## The biaxial strain in the (001) plane at which Au3Pd3Sn2 (Pmm2) reaches a target mean nearest-neighbour distance

We ask at which biaxial strain in the (001) plane the mean nearest-neighbour distance of Au3Pd3Sn2 (Pmm2) reaches 2.8087 Å, within 0.0020 Å. We answer this with PBEsol calculations in GPAW. Calculations are available only at -2.4, -1.6, -0.8 and 0 %.

At 0 %, the first calculation yields 2.8211 Å.

The current result is too high. It is known that stretching a crystal usually moves its atoms apart. This points to −1.6 %, which yields 2.8080 Å. This is within the tolerance, so no further run is needed.